The aim of this part of the work was to locate the strain along [100] under uniaxial stress for which the uniaxial stress of Al4Ga4AsN7 (Pm) equals -2.798 GPa within a tolerance of 0.400 GPa. The calculations were carried out with PBE in VASP. Since runs are possible only at -1.6, -0.8, +0.8 and +1.6 %, the answer is restricted to these values.

The search started from +1.6 %, which gives a value of 3.684 GPa. It is known that more stretching needs more tensile stress. As the current result was too high, this pointed to -0.8 % as the next setting, and the run there gave -1.806 GPa.

The straight line defined by the last two results crosses the target at approximately -1.23 %, so the next run was made at -1.6 %, the nearest available setting. It yields -3.564 GPa. The search ended without a suitable setting. The results for the neighbouring settings -1.6 % and -0.8 % bracket the target of -2.798 GPa, but neither lies within the tolerance. The closer of the two is -1.6 %, at -3.564 GPa, and linear interpolation between them places the target at about -1.25 %.